# Tuning the mean nearest-neighbour distance of Zr3HfO8 (Pmmm) by pressure

Which pressure gives Zr3HfO8 (Pmmm) a mean nearest-neighbour distance of 2.1692 Å? The tolerance is 0.0010 Å. Runs with PET-MAD-S 1.6 in UPET settle this. Each run must use one of the settings 0, 3, 6 and 9 GPa.

A first calculation at 6 GPa yields 2.1773 Å.

It is known that pressure usually brings the atoms closer together. The value reached so far is too high. The next run therefore uses 9 GPa. Its result is 2.1698 Å.

This is close enough to the target. No further runs are needed.